Which of the crystals of space group P-43m has the required lattice parameter a

Among 10 crystals of space group P-43m, we want the one whose lattice parameter a lies within 0.04 Å of 5.65 Å. We calculate the lattice parameter a for one candidate at a time with PBEsol+D3(BJ), using VASP.

The mean atomic mass is already known for every candidate and is listed below.

```
candidate  mean atomic mass (u)
ZnCd3S4                   66.36
Hg3PbTe4                 164.92
Al4AsP3                   34.47
Cd4Te3S                  108.06
Cd3PbTe4                 131.85
In4SbAs3                 100.73
ZnCd3Te4                 114.13
ZnCd3Se4                  89.81
Al4As3P                   45.46
AlIn3As4                  83.89
```

Among crystals of space group P-43m, a higher mean atomic mass has mostly gone with a larger lattice parameter a in earlier results, and this guides which candidate to try next.

First up is Cd3PbTe4, with a calculated lattice parameter a of 6.60 Å. Since the value is too high, the next choice is Al4AsP3, whose mean atomic mass of 34.47 u is lower. It yields 5.48 Å. According to a straight line through the two most recent results, the target corresponds to a mean atomic mass of about 49.25 u. The candidate closest to this value is Al4As3P, with 45.46 u, and it produces 5.58 Å. The last two results, joined by a straight line, indicate a mean atomic mass of about 53.15 u. The next candidate is therefore ZnCd3S4, whose mean atomic mass of 66.36 u is closest, and the calculation gives 5.66 Å. That meets the requirement, and this crystal is the one the search was after. The search took four runs.